**Candidates from crystals of three elements with a target band gap**

The aim is to find, among 9 crystals of three elements, one with a band gap of 6.1 eV, within 0.1 eV. Candidates are calculated one by one with PBEsol in ABINIT.

From earlier calculations, the mean nearest-neighbour distance values are as follows.

```
candidate          mean nearest-neighbour distance (Å)
MgHg2Te3 (P3m1)                                  2.808
TiSn3S8 (R-3m)                                   2.498
Ti2InB (P6_3/mmc)                                2.398
SiSn3C4 (P-43m)                                  2.017
TiTaW2 (Pmmm)                                    2.745
Ga2PN (P3m1)                                     2.065
Li5BiO (F-43m)                                   2.134
LuPO4 (I4_1/amd)                                 1.662
MoPbO4 (I4_1/a)                                  1.914
```

The choice follows a trend seen in earlier results for crystals of three elements: where the mean nearest-neighbour distance is larger, the band gap is mostly smaller.

The search starts with MgHg2Te3, which gives 0.0 eV. Since the value is below the target, a candidate with a smaller mean nearest-neighbour distance follows: LuPO4, at 1.662 Å. Result: 6.1 eV. This is the crystal sought, and the search ends.